This search goes through 9 crystals of space group I-42d, one at a time, until one shows a band gap of 2.3 eV within 0.1 eV. Method: N12 in VASP. From earlier calculations, volume per atom for each candidate is as follows.

```
candidate	volume per atom (Å³)
ZnSnSb2	31.318
Zn2SeS	20.789
CdGeAs2	24.994
Mg2SeS	23.670
LiGaSe2	23.078
Hg2SeS	27.607
Cd2SeS	26.549
AlAgS2	20.595
MgGeBi2	34.519
```

In crystals of space group I-42d, volume per atom is a useful guide, since earlier results mostly pair a larger volume per atom with a smaller band gap. The search begins with ZnSnSb2, whose band gap is 0.0 eV. To raise the result, the next crystal has a smaller volume per atom: LiGaSe2, at 23.078 Å³. Its calculation gives 2.2 eV. The search ends here, with this crystal as the answer.